The mean nearest-neighbour distance of GeSn (I-4m2) as a function of pressure

We seek the pressure for which the calculated mean nearest-neighbour distance of GeSn (I-4m2) equals 2.7849 Å within 0.0030 Å. All runs use LDA in SIESTA. Only the settings 0, 2, 4 and 6 GPa can be computed.

We begin at 0 GPa, which yields 2.8309 Å.

The current value is too high, and pressure usually brings the atoms closer together. Accordingly, 2 GPa is chosen next. It gives 2.8062 Å.

A straight line through the last two runs reaches the target at about 3.7 GPa. The nearest available setting is 4 GPa, which gives 2.7844 Å.

This agrees with the target of 2.7849 Å to within the tolerance, which ends the search after three runs.